**On the share of P replaced by Sb required for a given lattice parameter c of GaP (wurtzite)**

At what share of P replaced by Sb does the lattice parameter c of GaP (wurtzite) reach 7.1368 Å, to within 0.0400 Å? This question is addressed here by calculations with BEEF-vdW in VASP 6.6.1. The set of settings at which calculations were possible is limited to 0, 25, 50, 87.5 and 100 %.

The starting point is 100 %, for which the calculation returns 7.2774 Å. A value that is too high at an extreme setting leaves only one direction open. Accordingly, 87.5 % was examined next, and it gave 7.1609 Å. With this result inside the tolerance, the search is complete after two runs.